## Finding a crystal with a target elastic constant C13 among crystals of space group P4/mmm

Out of 9 crystals of space group P4/mmm, which has an elastic constant C13 of 246.0 GPa, within 3.0 GPa? I computed candidates one after another with MACE-MPA-0 in MACE. Previous calculations provide the formation energy for each candidate, listed below.

```
candidate   formation energy (eV/atom)
AgRh3                             0.15
NaLaRu2O6                        -1.80
Zr2AuBiO6                        -2.18
SrTi2GeO6                        -2.69
Cs2AgSbI6                        -0.96
KLaNb2O6                         -2.82
Co4Ni5Mo3                         0.03
Co4NiRu5                          0.32
Ba3Zr2TiO9                       -3.31
```

Going by past results for crystals of space group P4/mmm, those with a higher formation energy mostly show a higher elastic constant C13, and the candidate is chosen accordingly.

First candidate AgRh3, result 125.1 GPa.

As the value fell short of the target, Co4NiRu5, whose formation energy is higher at 0.32 eV/atom, was calculated next and gave 246.5 GPa.

It matches 246.0 GPa, which ends the search after two runs.